## Using biaxial strain in the (001) plane to adjust the band gap of HfCl4 (P2/c)

The question is this. At which biaxial strain in the (001) plane does the band gap of HfCl4 (P2/c) reach 3.644 eV, within 0.006 eV? We answer it with calculations using LDA in GPAW. These results rest on structures relaxed with rev-vdW-DF2, which is another method than the one used here. The available settings are limited to -2, -1, 0, +1 and +2 %. Other settings cannot be computed.

We start at +2 %. The result is 3.730 eV. The first setting tried was the outermost one available. The value it produced was too high. Only one direction is left open. The next run uses +1 % and returns 3.704 eV.

A straight line through the last two runs reaches the target at about -1.3 %. The nearest available setting is -1 %, which gives 3.645 eV. That value is near enough to the target, so we stop after three runs.

The following table sums up the runs. They are listed in the same order as they were performed.

| strain (%) | band gap (eV) |
|---|---|
| 2 | 3.730 |
| 1 | 3.704 |
| -1 | 3.645 |